We want to find the pressure at which NaCl (rock salt) attains a minimum direct gap of 8.52 eV, to within 0.02 eV. This is done with a series of calculations using G0W0@PBE in ABINIT 10.8.3. Before these calculations, the crystal structures had been relaxed with a different method, namely r2SCAN. A run is possible at each of 0, 1, 2, 3 and 4 GPa, and these are the only settings we can use.

The search opens with a run at 0 GPa, and the result is 8.14 eV.
An extreme setting was used for the first run, and the value it produced is too low. This leaves settings on one side only, and the natural next step is 1 GPa. That run gives 8.28 eV.
A linear estimate from the last two runs places the target at roughly 2.7 GPa, so the next run is at the nearest available setting, 3 GPa. It gives 8.51 eV.
This meets the target of 8.52 eV within the tolerance, and so the search is finished.